# Screening of crystals of space group P312 for a target band gap

Using FLEUR MaX-R8.1 and PBEsol, the band gap of 8 crystals of space group P312 is calculated one candidate at a time until a value of 1.75 eV within 0.07 eV is found. Before these calculations, the structures were relaxed with r2SCAN.

The mean atomic mass is already known for each candidate and is listed below.

| candidate | mean atomic mass (u) |
|---|---|
| CdMoSnO6 | 47 |
| TiAl10W | 42 |
| HfCdMoO6 | 54 |
| BaBiAsO6 | 57 |
| TaAl10W | 53 |
| Al10WMo | 46 |
| SrBiAsO6 | 52 |
| NbAl10W | 46 |

Among crystals of space group P312, a higher mean atomic mass has mostly gone with a larger band gap in earlier results. The choice of candidate is guided by this. The first candidate is TiAl10W, with a calculated band gap of 0.00 eV. A higher mean atomic mass is sought because the last value is too low. The candidate SrBiAsO6 (52 u) is taken and gives 1.75 eV. The crystal sought is thereby found, and no further candidates are examined.